Goal: the biaxial strain in its plane at which the minimum direct gap of GaTe (single layer) reaches 1.948 eV, within 0.060 eV. Calculations use r2SCAN in GPAW. The available settings are 0, +1.5, +3 and +6 %. No others can be run.

Starting point: 0 %. Result: 2.287 eV. Run one was at an extreme setting. The value was above the target. Only one direction is left to search. +1.5 % was tried next. Result: 1.935 eV. Done. +1.5 %, with 1.935 eV. Total: two runs.